Question: at which biaxial strain in the (001) plane does the mean nearest-neighbour distance of Si5Ge3 (Pmm2) reach 2.411 Å, within 0.003 Å? The answer is obtained from SevenNet-0 calculations in SevenNet 0.13.0. Calculations are available only at 0, +1.5, +3 and +4.5 %.

Starting at 0 %, the value obtained is 2.393 Å. It is known that stretching a crystal usually moves its atoms apart. As the value so far is too low, the search continued with +3 %. The result was 2.420 Å. A straight line through the last two runs reaches the target at about +2.0 %. The nearest available setting is +1.5 %, which gives 2.406 Å. Between the adjacent settings +1.5 % and +3 % the result passes the target 2.411 Å, but neither value is within the tolerance. The nearest result belongs to +1.5 % and is 2.406 Å. Interpolating linearly, the target would be reached at about +2.0 %.